Calculations with PET-OMAD-S in UPET 0.3.1 were used to establish at which biaxial strain in the (10-10) plane the volume per atom of K3NaS2O8 (P-3m1) comes to 14.808 Å³, with a tolerance of 0.040 Å³. Runs can be carried out at -1.2, 0, +1.2 and +2.4 % and at no other settings.

The first run, at 0 %, gave 14.565 Å³.

It is known that stretching a crystal usually gives it more volume. Because the current value is too low, +1.2 % was chosen next, and it yielded 14.809 Å³.

The target of 14.808 Å³ is thereby met within the tolerance, and the search was stopped.